Search among crystals of space group Cm that contain nitrogen for a set density

We search 13 crystals of space group Cm that contain nitrogen for a density of 12.36 g/cm³, allowing 0.30 g/cm³. The density of each candidate is computed separately with PBEsol in the unnamed plane-wave code. We start from the mean atomic mass of each candidate, already available and shown below.

```
candidate   mean atomic mass (u)
AlGa2BN4                      29
Ga3BP3N                       41
HfGe5N4O6                     43
B6AsN5                        17
Ga2InN3                       49
Hf2Ti4C3N3                    52
Al2GaIn3N6                    46
HfMo2N3                       69
B6SbN5                        21
Ta3Nb4VN8                     67
TiW2CN2                       76
B6PN5                         14
CrW2MoN4                      71
```

For crystals of space group Cm that contain nitrogen, earlier results link a higher mean atomic mass to a higher density in most cases. Candidates are picked with this in mind.

Starting with HfMo2N3, we obtain 10.96 g/cm³. This is too low, so the next candidate has a higher mean atomic mass: TiW2CN2, with 76 u. It gives 12.75 g/cm³. Linear estimate from the last two results: a mean atomic mass of about 74 u. The nearest remaining candidate, CrW2MoN4 at 71 u, gives 12.40 g/cm³. This crystal falls within the tolerance and is therefore the match. The search took three runs.